We wish to determine the pressure that brings the density of GaIn3Se3S (P3m1) to 5.072 g/cm³, to within 0.030 g/cm³. The calculations are made in VASP with rVV10. Only the settings 0, 1, 2 and 4 GPa are available for the calculations.

Our starting point is 0 GPa, which gives 4.928 g/cm³. The current value is too low. From physics we expect the following: pressure raises the density. Following this, we continue with 2 GPa and obtain 5.220 g/cm³.

The last two runs define a straight line, which crosses the target at approximately 1.0 GPa. At the nearest available setting, 1 GPa, we obtain 5.086 g/cm³. Since this value is close enough to the target of 5.072 g/cm³, the search is complete. It took three runs.